## Biaxial strain in the (110) plane needed to reach a target mean nearest-neighbour distance in Si2GeSn (P-4m2)

The task is to find the biaxial strain in the (110) plane at which Si2GeSn (P-4m2) has a mean nearest-neighbour distance of 2.4748 Å, to within 0.0008 Å. The calculations use PET-MAD-S 1.6 in UPET. The runs were limited to -1, -0.5, 0, +0.5 and +1 %, and any answer has to be chosen from among these settings.

A first calculation at 0 % yields 2.4786 Å. The value so far is too high. Since stretching a crystal usually moves its atoms apart, the next setting to try is -1 %, which gives 2.4706 Å. A linear estimate from the last two results puts the target near -0.48 %. We run the closest available setting, -0.5 %, and obtain 2.4747 Å. This is within the tolerance, so the search ends here.